The search here runs through 15 films that contain magnesium, looking for a surface energy of 2.27 J/m² within 0.08 J/m². Each candidate is calculated in turn with SevenNet-0, using SevenNet.

For every candidate, the mean nearest-neighbour distance is known from previous calculations:

| candidate | crystal structure | film | mean nearest-neighbour distance (Å) |
|---|---|---|---|
| Mg2Ag(001) | I4/mmm | 5.0 Å | 2.91 |
| MgScGaO4(11-20) | R3m | 8.3 Å | 1.95 |
| MgCdSeS(11-20) | P3m1 | 6.3 Å | 2.49 |
| Mg3Zn2O5(100) | C2/m | 4.3 Å | 1.89 |
| MgB2(11-20) | P6/mmm | 7.6 Å | 1.93 |
| MgHgSe2(11-20) | R3m | 6.4 Å | 2.58 |
| MgPb(100) | Pmma | 8.0 Å | 3.24 |
| YMgTl(10-10) | P-62m | 19.4 Å | 3.02 |
| MgGeAs2(110) | I-42d | 8.4 Å | 2.49 |
| MgAl5(010) | C2/m | 8.8 Å | 2.78 |
| Mg2Sn(110) | antifluorite | 4.8 Å | 2.93 |
| MgMnS2(010) | Cm | 3.6 Å | 2.37 |
| Mg4ZnO5(010) | Immm | 4.2 Å | 2.13 |
| BaMg2(10-10) | P6_3/mmc | 11.4 Å | 3.34 |
| Mg2SnO4(100) | Pbam | 5.2 Å | 1.98 |

Previous results offer a hint for films that contain magnesium: where the mean nearest-neighbour distance is larger, the surface energy is mostly lower.

A calculation for YMgTl(10-10) opens the search and yields 0.81 J/m².

Since the value is below the target, MgB2(11-20) follows, its mean nearest-neighbour distance of 1.93 Å being smaller. It returns 2.22 J/m².

That matches the target of 2.27 J/m², so this crystal is the one sought.